At which biaxial strain in the (001) plane does the volume per atom of Ni2CuSn (Ama2) reach 13.56 Å³, within 0.01 Å³? Calculations with PBE in SIESTA answer this. Calculations are available only at the following settings: -0.5, 0, +0.5 and +1 %.

The search starts at -0.5 %, where the calculation gives 13.54 Å³. The value so far is too low. Since stretching a crystal usually gives it more volume, the next setting lies on the side that corrects this, and it is 0 %. It gives 13.60 Å³. The search ends without a setting that meets the tolerance. The neighbouring settings -0.5 % and 0 % give results on either side of 13.56 Å³, and of these -0.5 % comes closest, with 13.54 Å³. Interpolating linearly between them places the target at about -0.33 %.